Among crystals of space group Cm that contain nitrogen, one crystal with the wanted Debye temperature

Calculations with PET-MAD-S 1.6 in UPET are made for one candidate after another, to find which of 11 crystals of space group Cm that contain nitrogen has a Debye temperature of 373 K within 10 K. The table below lists the volume per atom for each candidate, taken from earlier calculations.

| candidate | volume per atom (Å³) |
|---|---|
| GaInAsN | 18.98 |
| Al2Ga2P3N | 17.52 |
| ZrTaNb4N6 | 11.15 |
| HfWN | 13.42 |
| Sc3GaIn2N6 | 14.14 |
| Ga2BiN3 | 13.72 |
| Ga5AsP2N2 | 16.61 |
| Al5Ga3As4N4 | 16.65 |
| Sc4AsN3 | 17.13 |
| Sc6AlInN8 | 11.09 |
| HfNb2MoN4 | 10.67 |

Within crystals of space group Cm that contain nitrogen, earlier data show that crystals with a larger volume per atom mostly have a lower Debye temperature. This is used to direct the search.

For the first candidate, ZrTaNb4N6, the Debye temperature is found to be 701 K. The result exceeds the target, so the search turns to a larger volume per atom. With Sc4AsN3, whose volume per atom is 17.13 Å³, the value is 347 K. The last two results, joined by a straight line, point to a volume per atom near 16.69 Å³. The closest remaining candidate, Al5Ga3As4N4 (16.65 Å³), gives 379 K. This lies within the tolerance of the target, and the crystal is the one looked for. The search ends after three runs.